Among 9 films with (110) faces, we seek one with an electron affinity of 3.4 eV ± 0.1 eV, computing candidates in turn with r2SCAN using GPAW 26.7.0. Structures were relaxed beforehand with LDA. The band gap of each candidate is known from earlier calculations, as listed below.

| candidate | crystal structure | film | band gap (eV) |
|---|---|---|---|
| GaN(110) | – | 8 Å, Ga at the surface | 2.111 |
| MgO(110) | – | 8 Å, Mg at the surface | 3.528 |
| ZnSe(110) | zinc blende | 11.8 Å | 2.442 |
| Ga3In2N5(110) | – | 8 Å, In at the surface | 0.283 |
| Mg3Cd2O5(110) | – | 8 Å, Cd at the surface | 1.315 |
| Ta2O5(110) | Cmmm | 11.0 Å | 2.887 |
| GaCuSe2(110) | I-42d | 7.8 Å | 1.494 |
| GaAs(110) | Pa-3 | 9.7 Å | 0.650 |
| SiO2(110) | rutile | 14.7 Å | 4.766 |

The choice is guided by earlier results for films with (110) faces: those with a larger band gap mostly have a smaller electron affinity. First, Mg3Cd2O5(110) is calculated: 4.1 eV. Too high. A larger band gap is needed, so ZnSe(110) (band gap 2.442 eV) is calculated, giving 3.4 eV. The search stops here: this is the crystal sought.